At which biaxial strain in the (001) plane does the mean nearest-neighbour distance of Zr2Ta3NbN3 (Cm) reach 2.179 Å, within 0.001 Å? Calculations with r2SCAN in VASP 6.6.1 answer this. The available settings are limited to 0, +0.5, +1 and +1.5 %.

A first calculation at 0 % yields 2.175 Å. It is known that stretching a crystal usually moves its atoms apart. The value so far being too low, +0.5 % was chosen next and gave 2.179 Å. The target of 2.179 Å is met within the tolerance, and the search is complete.